### Screening crystals that contain zirconium for a target maximum zone-centre phonon frequency without LO shift

One of 16 crystals that contain zirconium is wanted whose maximum zone-centre phonon frequency without LO shift is 190.61 cm⁻¹ within 20.00 cm⁻¹. The maximum zone-centre phonon frequency without LO shift comes from PBE runs in CP2K 2026.2, one crystal per run. Table: volume per atom of each candidate, from earlier calculations.

<table>
<tr><th>candidate</th><th>structure</th><th>volume per atom (Å³)</th></tr>
<tr><td>Zr2NbV2Re</td><td>C2/m</td><td>17.84</td></tr>
<tr><td>SrZrO3</td><td>cubic perovskite</td><td>14.66</td></tr>
<tr><td>ZrRuSi2</td><td>P4/mmm</td><td>15.30</td></tr>
<tr><td>ZrMoS2</td><td>Pmm2</td><td>16.30</td></tr>
<tr><td>Sr2ZrTiO6</td><td>I4/m</td><td>13.32</td></tr>
<tr><td>ZrN</td><td>rock salt</td><td>12.26</td></tr>
<tr><td>Zr3Ag</td><td>Cu3Au type</td><td>21.44</td></tr>
<tr><td>ZrTe</td><td>WC type</td><td>24.63</td></tr>
<tr><td>Zr2HfCN2</td><td>P3m1</td><td>12.36</td></tr>
<tr><td>ZrHfCO</td><td>P4/mmm</td><td>12.38</td></tr>
<tr><td>ZrCo2</td><td>cubic Laves</td><td>13.73</td></tr>
<tr><td>ZrSiC2</td><td>R3m</td><td>13.50</td></tr>
<tr><td>ZrPdSi2</td><td>P4/mmm</td><td>15.94</td></tr>
<tr><td>ZrNb3O8</td><td>Cmmm</td><td>12.34</td></tr>
<tr><td>ZrCoP2</td><td>P4/nmm</td><td>14.39</td></tr>
<tr><td>ZrTaSi2</td><td>Immm</td><td>17.01</td></tr>
</table>

Among crystals that contain zirconium, a larger volume per atom has mostly gone with a lower maximum zone-centre phonon frequency without LO shift in earlier results, and the search uses this. The calculation for Zr2NbV2Re, the first candidate, yields 316.93 cm⁻¹. Since that is too high, Zr3Ag, with a larger volume per atom of 21.44 Å³, is next. Result: 186.67 cm⁻¹. That is the crystal sought. Search complete after two runs.